Using HSE06+D3(BJ) in VASP 6.6.1, we search 11 crystals that contain indium for one with a band gap of 2.82 eV, allowing a deviation of 0.07 eV. Candidates are calculated one at a time. Note the two steps: the structures were relaxed with r2SCAN+D3(BJ), and the properties were calculated afterwards with a different method. Before the search begins, the mean atomic mass is known for every candidate. The table lists these values.

\begin{tabular}{lr}
\hline
candidate & mean atomic mass (u) \\
\hline
AlIn7S8 (Cm) & 68.0 \\
GaInS2 (P6\_3mc) & 62.2 \\
In5BiS9 (Cm) & 71.4 \\
InSe (C2/m) & 96.9 \\
InS (R3m) & 73.4 \\
InBi3Se6 (R-3m) & 121.6 \\
InH2N (P3m1) & 32.7 \\
InS (R-3m) & 73.4 \\
GaInS3 (Cmc2\_1) & 56.1 \\
InTe (R-3m) & 121.2 \\
InBi3S6 (R3m) & 93.4 \\
\hline
\end{tabular}

The choice of candidate is guided by earlier results for crystals that contain indium, in which a higher mean atomic mass mostly came with a smaller band gap.

1. The search starts with In5BiS9, which gives 1.98 eV.
2. The value falls short of the target, so we go to a lower mean atomic mass. For InH2N (mean atomic mass 32.7 u), the result is 3.11 eV.
3. That is too high. Moving to a higher mean atomic mass, we take GaInS3, whose mean atomic mass is 56.1 u. Its result is 2.81 eV.

With a result this close to 2.82 eV, this crystal is the answer, found after three runs.